To determine the biaxial strain in the (001) plane that gives Nb2AsP (Imm2) a mean nearest-neighbour distance of 2.534 Å (within 0.001 Å), I performed calculations with PBEsol in GPAW. The available data are limited to the settings -2.25, -1.5, -0.75 and 0 %.

I started the search at 0 %, where the value comes out as 2.541 Å. The value so far is too high. Since stretching a crystal usually moves its atoms apart, I move to -1.5 %, which gives 2.527 Å. A straight line through the last two runs reaches the target at about -0.75 %. The nearest available setting is -0.75 %, and there I obtain 2.534 Å. The result falls within the tolerance, and three runs were enough to reach it.

The following table gathers the runs described above in the order in which they were made.

```
strain (%),mean nearest-neighbour distance (Å)
0,2.541
-1.5,2.527
-0.75,2.534
```